This section asks which pressure gives HfO2 (P4_2/nmc) a change in volume per atom of -2.5 %, within 0.2 %, and answers it with LDA calculations in VASP. Calculations can be done at 3, 6, 9 and 12 GPa and at no other setting.

At 9 GPa, the first run gives -3.6 %. Too low as it stands, the result leaves the direction open, so a second run is made at 3 GPa, giving -1.3 %. A straight line through the last two runs reaches the target at about 6.1 GPa. The nearest setting available is 6 GPa, which gives -2.5 %. This agrees with -2.5 % to within the tolerance, and the search is complete.